# Searching crystals that contain molybdenum for one with the wanted elastic constant C33

Here is the search for an elastic constant C33 of 637.1 GPa, within 10.0 GPa, among 11 crystals that contain molybdenum. The elastic constant C33 was calculated for one candidate at a time, with PBEsol in the unnamed code. From earlier calculations, the formation energy of each candidate is as follows:

```
candidate  structure  formation energy (eV/atom)
Zr3Mo2          R-3m                       −0.03
Zr2TiMoN4       P3m1                       −1.24
TaMo2CN2        P3m1                       −0.64
Ta2NbMo3      P4/mmm                       −0.17
MoB         I4_1/amd                       −0.57
HfWMoC3         P3m1                       −0.29
Nb3MoN4        P-6m2                       −1.06
VMoSiC          P3m1                       −0.25
TiRuMo2N4       P3m1                       −0.62
TiMoC          I-4m2                       −0.45
NbMoN           P3m1                       −0.58
```

I chose candidates with one trend in mind: in earlier results for crystals that contain molybdenum, those with a higher formation energy tend to have a lower elastic constant C33.

TiMoC was calculated first and gave an elastic constant C33 of 274.9 GPa. Since the result is below the target, I picked Nb3MoN4, whose formation energy is lower, at −1.06 eV/atom. It came out at 639.1 GPa. So the answer is Nb3MoN4, at 639.1 GPa, found in two runs.